Goal: a net spin moment per atom of 0.17 μB for TiO2 (Pbca), within 0.01 μB, by choosing the share of Ti replaced by V. Method: PBEsol, run in the unnamed plane-wave code. Runs are available only at 37.5, 50, 87.5 and 100 %.

At 100 %, the first run yields 0.33 μB. The search starts at the edge of the range of settings. That first value is already too high. So every remaining candidate lies on one side. Next comes 87.5 %. The result is 0.29 μB.

Fitting a straight line to the last two runs gives about 50 %. So the next run is at 50 %. It gives 0.17 μB. This meets the target within the tolerance. The search took three runs.